Target mean nearest-neighbour distance for Al2PN (P3m1) and the biaxial strain in the (0001) plane that gets there

For Al2PN (P3m1), at which biaxial strain in the (0001) plane does the mean nearest-neighbour distance come to 2.036 Å within 0.001 Å? This is settled by PBEsol calculations in VASP. Worth bearing in mind that runs are limited to -2, -1, 0, +1 and +2 %.

Starting at +1 %, the result is 2.030 Å.

Because stretching a crystal usually moves its atoms apart, and the current value is too low, +2 % is the setting to try next. It gives 2.036 Å.

Inside the tolerance, so no further runs are needed. Two runs in all.